For MgHfSi2O7 (C2), we search for the strain along [010] under uniaxial stress that gives an effective electron mass of 0.662 mₑ, within 0.005 mₑ. Each run uses PBE in VASP. We can run the calculations only at -3, -1.5, 0, +1.5 and +3 %.

The first run, at +1.5 %, gives 0.639 mₑ. Since the value is too low and one point gives no direction, we add a run at -1.5 %, which yields 0.593 mₑ. Fitting a straight line to the last two runs puts the target near +3.0 %. We take +3 %, the closest setting, which yields 0.659 mₑ. That is close enough to the target of 0.662 mₑ, and the search ends.